### Tuning the volume per atom of InSb (zinc blende) by isotropic strain

At what isotropic strain does the volume per atom of InSb (zinc blende) come to 32.3 Å³, within 0.2 Å³? Calculations with r2SCAN in the unnamed code will settle this. The calculations are limited to a fixed set of settings, namely -2.9, -1.47, -1.21, 0, +0.86 and +1.15 %, and no values in between are available.

The first calculation is done at 0 %. It gives 35.2 Å³. The value so far is too high. Since a stretched lattice has more volume per atom, the next setting should lie on the side this indicates, and so we take -1.21 %, which gives 34.0 Å³. A straight line through the last two runs reaches the target at about -2.92 %. The nearest available setting is -2.9 %, and it gives 32.2 Å³. With this the target of 32.3 Å³ is reached within the tolerance, and the search ends after three runs.

In order of execution, the runs discussed so far are summarised below.

\begin{tabular}{lr}
\hline
strain (\%) & volume per atom (Å³) \\
\hline
0 & 35.2 \\
-1.21 & 34.0 \\
-2.9 & 32.2 \\
\hline
\end{tabular}